Which biaxial strain in the (0001) plane brings the effective hole mass of SiC (P6_3mc) to 0.693 mₑ, within 0.001 mₑ? Calculations with mBJ, carried out in VASP, settle this. The crystal structures had been relaxed beforehand with a different method, PBE. Only the settings -1.6, -0.8, 0, +0.8 and +1.6 % can be computed.

The search starts at 0 %, where the value is 0.612 mₑ. The result lies below the target. A single run cannot reveal the trend, so the next run is at +1.6 %. The value there is 0.515 mₑ. A straight line through the last two runs reaches the target at about -1.34 %. The nearest available setting is -1.6 %, and it gives 0.697 mₑ. The results at -1.6 % and 0 % bracket the target. A run at -0.8 %, which lies between them, yields 0.694 mₑ. The result falls within the tolerance around the target. The search is complete after four runs. The exact target of 0.693 mₑ would lie at roughly -0.790 %, by interpolation between the runs.